Which of the 10 crystals of space group C2/c that contain nitrogen has a band gap of 2.087 eV, to within 0.100 eV? The band gap is calculated for one candidate at a time with PBEsol in Quantum ESPRESSO 7.5. The candidates and their volume per atom, as found in earlier calculations, are as follows.

| candidate | volume per atom (Å³) |
|---|---|
| SrTe2C2N2 | 22.95 |
| SrSe2C2N2 | 20.01 |
| Ti3CN2 | 9.48 |
| Hf2N2O | 12.24 |
| CsReN2F2 | 18.62 |
| SrC2S2N2 | 18.50 |
| Ca2VN3 | 13.69 |
| Sc2Al2InN5 | 10.38 |
| Y2InN3 | 13.76 |
| YSc2N3 | 12.23 |

In earlier results for crystals of space group C2/c that contain nitrogen, crystals whose volume per atom is larger mostly have a band gap that is larger as well. This trend steers the search.

1. The calculation for YSc2N3, the first candidate, yields a band gap of 0.000 eV.
2. Since the value is too low, SrSe2C2N2 is tried next because of its larger volume per atom of 20.01 Å³. Its result is 3.182 eV.
3. A straight line through the last two results puts the target at a volume per atom of about 17.33 Å³. Of the remaining candidates, SrC2S2N2 comes closest (18.50 Å³), and it gives 3.668 eV.
4. Unexpectedly, SrC2S2N2 moves the result away from the target, indicating that more than the volume per atom is at work. Further candidates are therefore calculated. As the value exceeds the target, a crystal with a smaller volume per atom is chosen next. This is Hf2N2O, at 12.24 Å³, and the result is 2.042 eV.

This is the crystal the search was looking for, so it ends here.